# A crystal with the wanted density of states near the Fermi level among films with (010) faces

Which of these 10 films with (010) faces has a density of states near the Fermi level of 0.77 states/eV per atom, within 0.01 states/eV per atom? The density of states near the Fermi level is calculated with PBEsol in the unnamed plane-wave code, one candidate at a time.

From earlier calculations, the candidates have the following values of mean nearest-neighbour distance:

```
candidate	crystal structure	film	mean nearest-neighbour distance (Å)
Hf2NbVN4(010)	Cm	7.8 Å	2.05
Ti5Al12Co5Ge8(010)	–	10 Å, Ge at the surface	2.51
NiPdGe2(010)	P2_1/m	3.5 Å	2.40
AlSb(010)	Cm	9.6 Å	2.69
NiCuAgSn(010)	P2_1/m	8.6 Å	2.59
Ti5Al12Co5Si8(010)	–	10 Å, Si at the surface	2.46
CoIr2Ru(010)	Cm	4.0 Å	2.43
TiAl4Co(010)	Amm2	3.9 Å	2.44
UReB4(010)	Cmmm	4.6 Å	1.99
Ti5Al12Co5Pt8(010)	–	10 Å, Pt at the surface	2.45
```

Earlier results for films with (010) faces show that those with a larger mean nearest-neighbour distance mostly have a lower density of states near the Fermi level. This helps decide which candidate to try next.

We start with NiPdGe2(010), which gives 0.61 states/eV per atom. Too low. We move to a smaller mean nearest-neighbour distance and try Hf2NbVN4(010) (2.05 Å), which gives 0.47 states/eV per atom. The rule of thumb fails for Hf2NbVN4(010), whose result is further from the target. So the mean nearest-neighbour distance alone isn't enough, and the search continues. Since that is too low, we pick UReB4(010), whose mean nearest-neighbour distance is smaller at 1.99 Å. Its result is 0.77 states/eV per atom. That matches the target of 0.77 states/eV per atom, so the search ends here.